We looked for the pressure that brings the effective electron mass of AlB3N4 (Imm2) to 0.424 mₑ, with a tolerance of 0.010 mₑ, using PBEsol+D3(BJ) in SIESTA. All crystal structures come from an earlier relaxation with PBE+D3(BJ). Only the settings 0, 1.5, 3 and 6 GPa were possible for the runs.

At 0 GPa, the result is 0.624 mₑ.

The value from the first run, at the extreme setting, was too high. With only one direction left to go, we moved on to 1.5 GPa. This run gave 0.540 mₑ.

Drawing a straight line through the last two results puts the target near 3.6 GPa, so we ran the closest available setting, 3 GPa, and got 0.488 mₑ.

A straight line through the last two runs reaches the target at about 4.8 GPa. The nearest setting we can use is 6 GPa, and it gives 0.425 mₑ.

This meets the target: at 6 GPa, the value is 0.425 mₑ, which is close enough to 0.424 mₑ. We needed four runs in total.